A wanted density among crystals that contain sulfur

I look for a density of 5.1 g/cm³, within 0.2 g/cm³, among 14 crystals that contain sulfur. Each candidate is calculated separately with PBE in VASP.

Known mean atomic mass for all candidates:

\begin{tabular}{lr}
\hline
candidate & mean atomic mass (u) \\
\hline
GaIn3Se3S3 (P1) & 75 \\
TaNbS5 (Pm) & 62 \\
Na2Bi2SeS3 (Imm2) & 80 \\
LuRuS2 (R-3m) & 85 \\
CaPdSO (Pmmm) & 49 \\
Cu2SeS (P-6m2) & 60 \\
Al3GaS6 (R3) & 34 \\
Hg3SeS2 (Cm) & 124 \\
HgPb3Te2S2 (P4/mmm) & 143 \\
Mg3Sn2S2 (R-3m) & 53 \\
Ge4SnS5 (I4/mmm) & 57 \\
Pd4S (P-42\_1c) & 92 \\
Ag3Bi2SbS6 (P-3m1) & 88 \\
Ba4SeS3 (Pm-3m) & 91 \\
\hline
\end{tabular}

Previous results for crystals that contain sulfur link mean atomic mass and density. Those with a higher mean atomic mass mostly have a higher density, and I choose on that basis.

Starting with Na2Bi2SeS3: 5.4 g/cm³. That is above the target. Next is GaIn3Se3S3, with a lower mean atomic mass of 75 u. Result: 5.2 g/cm³. So this is the one, and I stop here.